Let me now determine at which pressure the lattice parameter c of W3MoS8 (P-6m2) equals 22.29 Å to within 0.07 Å. I calculate it with GFN1-xTB, running tblite 0.8.0. My calculations are limited to the following settings: 0, 1.5, 3 and 6 GPa.

My first calculation is at 0 GPa. It gives 23.03 Å. So far the result is too high, and I know that pressure usually shortens the lattice parameters. That points me to 3 GPa. It gives 22.48 Å. The value moved towards the target without reaching it, so I go further, to 6 GPa. It gives 22.14 Å. The target 22.29 Å lies between the results for 3 GPa and 6 GPa, which are neighbouring settings, but neither is close enough. The nearer of the two is 6 GPa, with 22.14 Å. A straight line between them would reach the target at about 4.7 GPa.